# MgGa4CdO8 (F-43m): determination of the biaxial strain in the (001) plane that yields a target density

For MgGa4CdO8 (F-43m), the biaxial strain in the (001) plane is varied until the density comes within 0.008 g/cm³ of 5.683 g/cm³, with each setting calculated in VASP at the PBE level. Runs are restricted to the settings -2, -1, 0, +1 and +2 %.

The first run is made at +1 % and gives 5.609 g/cm³. The next setting is 0 %, since the value so far is too low and stretching a crystal usually lowers its density. The run with 0 % returns 5.646 g/cm³.

From a linear estimate based on the last two results, the target is expected near -1.0 %. The closest setting that can be used is -1 %, where 5.686 g/cm³ is obtained. This is within the tolerance around the target of 5.683 g/cm³, and the search is ended after three runs.